**Tuning the density of InP (zinc blende) by biaxial strain in the (001) plane**

For InP (zinc blende), the biaxial strain in the (001) plane is sought at which the density equals 4.57 g/cm³ within a tolerance of 0.01 g/cm³. The density is calculated with GFN1-xTB using tblite. Calculations are available only at -1, 0, +1 and +2 %.

The first run, at 0 %, gives 4.54 g/cm³. Because stretching a crystal usually lowers its density, a value that is too low points to -1 % as the next setting. This run gives 4.58 g/cm³.

The run at -1 %, giving 4.58 g/cm³, satisfies the target. The search is complete after two runs. By interpolation between the runs, the exact target of 4.57 g/cm³ would correspond to about -0.75 %.